Target: a maximum zone-centre phonon frequency without LO shift of 509 cm⁻¹, within 10 cm⁻¹. Candidates: 11 crystals of space group P2/m. Method: PBEsol in the unnamed code, one candidate per run.

Values of volume per atom for each candidate, from earlier calculations, are listed below.

```
candidate	volume per atom (Å³)
LuScF6	12.8
LuYF6	14.1
ZrNbMo2	17.1
CsRbBi2F8	18.9
Al5Ag	16.3
ZrHfW2O8	11.9
RbNaBi2F8	16.7
MnCoSb4	20.2
TaNbMo2	16.3
ZrTaW2	17.2
CaMgZn4As4	19.6
```

In earlier results for crystals of space group P2/m, volume per atom and maximum zone-centre phonon frequency without LO shift mostly change in opposite directions. Candidates are chosen accordingly. The first candidate is TaNbMo2. Its maximum zone-centre phonon frequency without LO shift comes out as 242 cm⁻¹. Since the value is below the target, ZrHfW2O8 is chosen next for its smaller volume per atom of 11.9 Å³. It yields 734 cm⁻¹. Fitting a straight line to the last two points, the target corresponds to a volume per atom near 13.9 Å³. LuYF6, at 14.1 Å³, is the nearest candidate left and yields 460 cm⁻¹. From a straight line through the two most recent results, the target lies at a volume per atom of about 13.7 Å³. The next run is therefore LuScF6 (volume per atom 12.8 Å³), giving 503 cm⁻¹. This is the required crystal. The search is complete after four runs.